Calculations with PBEsol, carried out in Quantum ESPRESSO, were used to determine the share of As replaced by N at which the mean nearest-neighbour distance of GaAs (zinc blende) equals 2.45 Å within 0.03 Å. Results exist for the settings 0, 25, 50, 75 and 100 % only. Intermediate settings were not computed.

A first calculation at 75 % gives 2.05 Å. The result lies below the target. To establish the direction, a second calculation is performed at 100 %, which yields 1.95 Å. The last step went the wrong way. A run on the other side, at 25 %, gives 2.20 Å. Continuing in the same direction, the calculation at 0 % gives 2.45 Å. This value lies within the tolerance of the target, and the search stops after four runs.